Question: at which pressure does the density of TaNb3N4 (C2/m) reach 10.06 g/cm³, within 0.02 g/cm³? Calculations with r2SCAN in VASP 6.6.1 answer it. Only the following settings are available: 0, 2.5, 5 and 10 GPa.

The search begins at 0 GPa, with a result of 9.91 g/cm³.

Because pressure raises the density and the current value is too low, the next setting to try is 5 GPa. This yields 10.07 g/cm³.

This lies within the tolerance. The search ends.

For exactly 10.06 g/cm³, interpolation gives about 4.69 GPa.